## Searching among crystals with the fluorite structure for a prescribed transverse speed of sound

This section follows a search among 12 crystals with the fluorite structure for a transverse speed of sound of 1.06 km/s, within 0.10 km/s, in which the candidates are calculated one at a time with MACE-MPA-0 in MACE 0.3.16.

What is known in advance is the mean atomic mass of each candidate, set out below.

| candidate | mean atomic mass (u) |
|---|---|
| AuO2 | 76.32 |
| NiAs2 | 69.51 |
| SrBr2 | 82.48 |
| CrH2 | 18.00 |
| CoSi2 | 38.37 |
| SrI2 | 113.81 |
| NiSi2 | 38.29 |
| CdF2 | 50.14 |
| ZrO2 | 41.07 |
| HfO2 | 70.16 |
| VH2 | 17.65 |
| NbO2 | 41.63 |

Earlier results for crystals with the fluorite structure show that those with a higher mean atomic mass mostly have a lower transverse speed of sound. This guides the choice among the candidates. The search starts with ZrO2, and the result is 3.71 km/s. To bring the result down, a crystal with a higher mean atomic mass is chosen, namely SrI2 at 113.81 u, and it yields 1.03 km/s. With this value inside the tolerance, the crystal in question has been found.